For MnFeCo3Ni3 (P-4m2), find the biaxial strain in the (001) plane that gives a density of 8.500 g/cm³, within 0.009 g/cm³. Method PBE, program VASP 6.6.1. The settings are limited to -1, 0, +1 and +2 %.

The first setting, 0 %, gives 8.623 g/cm³. Because stretching a crystal usually lowers its density and the current value is too high, +1 % is tried next. It gives 8.563 g/cm³. A straight line through the last two runs reaches the target near +2.1 %. The nearest available setting is +2 %, which gives 8.504 g/cm³. +2 % meets the target: 8.504 g/cm³, against 8.500 g/cm³, after three runs.